Search for the pressure that gives Al2NiCuRu2 (P4mm) the wanted mean nearest-neighbour distance

Calculations with WC (SIESTA 5.4.2) were used to establish which pressure brings the mean nearest-neighbour distance of Al2NiCuRu2 (P4mm) to 2.530 Å, with a tolerance of 0.003 Å. Runs are restricted to 0, 5, 10 and 20 GPa.

Starting at 10 GPa, the calculation yields 2.490 Å.
So far the result is too low, and pressure usually brings the atoms closer together. The search therefore moves to 5 GPa, where the value is 2.508 Å.
From a straight line through the two most recent results, the target should be met at roughly -1.1 GPa. At 0 GPa, the nearest available setting, the result is 2.528 Å.
The result meets the target of 2.530 Å within the tolerance, which ends the search.